Among 14 crystals that contain gallium, we seek one whose band gap is 2.25 eV, within 0.10 eV. Calculations with B3LYP in VASP check the candidates one at a time. The crystal structures were relaxed beforehand with a different method, PBEsol.

We already know the mean atomic mass of all candidates. Here it is.

| candidate | mean atomic mass (u) |
|---|---|
| GaAlAs2 (P-4m2) | 61.64 |
| AlGaAsP (Pmc2_1) | 50.65 |
| AlGaIn4N6 (Pm) | 53.34 |
| Al2GaInO6 (R3) | 33.45 |
| ScAlGaBiO6 (R3) | 44.66 |
| GaInCu2O4 (P-3m1) | 46.95 |
| ScGaBi2O6 (R3) | 62.86 |
| ScGaInN3 (Imm2) | 45.25 |
| GaIn3P4 (Amm2) | 67.26 |
| ScGaO3 (R3c) | 32.54 |
| ScGaInN3 (P3m1) | 45.25 |
| Ga2Te2Se (Cc) | 94.72 |
| Li12Ga4SO11 (Amm2) | 20.37 |
| Ga3SbAs2 (I-4m2) | 80.13 |

For crystals that contain gallium, earlier results point one way. When the mean atomic mass is higher, the band gap is mostly smaller. That helps decide which candidate to try.

The first candidate is ScGaInN3 (P3m1). Its band gap comes out at 3.21 eV.

That is too high. So the next crystal should have a higher mean atomic mass. We pick GaAlAs2, with 61.64 u. It gives 2.32 eV.

That is close enough to 2.25 eV. The search among the crystals ends here.